For Rb (bcc), we look for the share of Rb replaced by Cs that gives a volume per atom of 102.411 Å³ within 1.000 Å³. The volume per atom is calculated with PBEsol, using VASP 6.6.1. Only the following settings can be used in a run: 0, 25, 50, 75 and 100 %.

Run 1 is at 0 % and gives 86.199 Å³. The result of the first run, made at the edge of the range of settings, was below the target. This leaves settings on one side only. Of these, 25 % is run next, with the result 90.887 Å³. A straight line through the last two runs reaches the target at about 86 %. The nearest available setting is 75 %, and it gives 101.894 Å³. The result meets the target of 102.411 Å³ within the tolerance. The search stops here.